For AlInP2 (P-4m2), at which strain along [001] under uniaxial stress does the band gap come to 1.538 eV within 0.006 eV? This is settled by rev-vdW-DF2 calculations in Quantum ESPRESSO. The crystal structures had been relaxed beforehand with PBEsol. Worth bearing in mind that runs are limited to 0, +1, +2 and +3 %.

First run at 0 %: 1.580 eV.

As the opening run used the end-most setting and the result was too high, the search can only go one way from here. +1 % gave 1.540 eV. Inside the tolerance, so no further runs are needed. Two runs in all.